Aim: to find the strain along [0001] under uniaxial stress at which the minimum direct gap of NaN3 (R-3m) reaches 4.799 eV, within 0.009 eV. Method: r2SCAN calculations in VASP 6.6.1. No setting other than 0, +1, +2 and +3 % can be used in the runs.

Run 1, at 0 %, gives 4.872 eV.

The first run used an end setting of the range and its result was too high, so only settings on one side remain. The next is +2 %, which gives 4.777 eV.

The target is bracketed by the runs at 0 % and +2 %. A run at +1 %, inside that range, gives 4.824 eV.

The target of 4.799 eV falls between the results for +1 % and +2 %, which are neighbouring settings, and no available setting lies between them. Both results miss the tolerance. The better of the two is +2 %, with 4.777 eV, and a straight-line estimate puts the target at about +1.5 %.